Goal: the biaxial strain in the (110) plane at which Na2O (antifluorite) has a band gap of 1.77 eV, within 0.01 eV. Calculations with PBEsol in VASP. Settings other than 0, +0.8, +1.6 and +2.4 % cannot be run.

Start at 0 %, giving 1.94 eV. With the first run at an end of the range and its value too high, only one direction is left. Running +1.6 % gives 1.83 eV.

A straight line through the last two runs reaches the target near +2.47 %. The nearest available setting is +2.4 %, which gives 1.77 eV. This is within tolerance, and the search ends after three runs.